## Films with (001) faces: screening for a target ionisation energy

Of 14 films with (001) faces, the one whose ionisation energy equals 7.87 eV to within 0.10 eV is to be identified. Calculations are done singly, with HSE06@PBE using GPAW 26.7.0. The crystal structures were relaxed beforehand with PBEsol.

The table below lists the band gap of the candidates, taken from previous calculations.

| candidate | crystal structure | film | band gap (eV) |
|---|---|---|---|
| Hf3W2O10(001) | – | 8 Å, W at the surface | 1.351 |
| YGaO3(001) | C2/m | 18.1 Å | 3.255 |
| KF(001) | rock salt | 21.2 Å | 7.179 |
| AgCl(001) | rock salt | 10.9 Å | 2.553 |
| PbTe(001) | rock salt | 19.3 Å | 1.357 |
| NbGaO4(001) | C2/m | 12.6 Å | 5.353 |
| BiPO4(001) | Cmcm | 10.8 Å | 5.411 |
| MgZnO2(001) | – | 8 Å, Zn at the surface | 3.112 |
| CsAgCl2(001) | – | 11 Å, Ag at the surface | 4.304 |
| NaCl(001) | – | 14 Å, Na at the surface | 6.361 |
| BaZrS3(001) | Pnma | 3.5 Å | 1.902 |
| KI(001) | rock salt | 7.0 Å | 4.983 |
| Si(001) | diamond | 12.2 Å, H-capped | 1.731 |
| LiAgF4(001) | P2_1/c | 8.1 Å | 3.257 |

Previous results for films with (001) faces point to a common tendency, namely that a larger band gap mostly accompanies a higher ionisation energy. This informs the choice.

Starting with MgZnO2(001), the result was 6.35 eV. Too low. Following the rule of thumb, KI(001) was chosen next for its larger band gap of 4.983 eV, and it gave 6.45 eV. As the value is too low, the search moved to a larger band gap, choosing NaCl(001) (6.361 eV). The calculation gave 7.71 eV. A linear estimate from the last two results placed the target at a band gap of about 6.536 eV. The nearest candidate left was KF(001) (7.179 eV), which gave 7.83 eV. The result matches the target of 7.87 eV, so this is the crystal that was looked for. The search took four runs.